The problem is to find which of 11 crystals of space group I4/mmm that contain antimony has an elastic constant C12 of 11.5 GPa, within 2.0 GPa. The elastic constant C12 is calculated with PBEsol in the unnamed plane-wave code, for one candidate at a time.

Earlier work has established the mean nearest-neighbour distance of all candidates. The values are as follows.

```
candidate	mean nearest-neighbour distance (Å)
Ca2Sb	3.170
InAu4Sn2Sb	2.802
SrCaSb	3.308
La2Sb	3.276
Ba2Sb	3.518
K5Ba2Sb3	3.576
Ba8Sb4H2O	2.901
Ca4Sb2O	2.655
BaNbSb2	3.023
K5Sr2Sb3	3.508
Al3Sb	2.927
```

Among crystals of space group I4/mmm that contain antimony, a larger mean nearest-neighbour distance has mostly gone together with a lower elastic constant C12 in earlier results. We use this tendency to choose among the candidates.

1. The first calculation, for Al3Sb, yields an elastic constant C12 of 72.8 GPa.
2. This is too high, so a crystal with a larger mean nearest-neighbour distance is taken next: K5Ba2Sb3, with a mean nearest-neighbour distance of 3.576 Å. It gives 11.0 GPa.

The value is within the tolerance of the target, and this crystal is the one sought.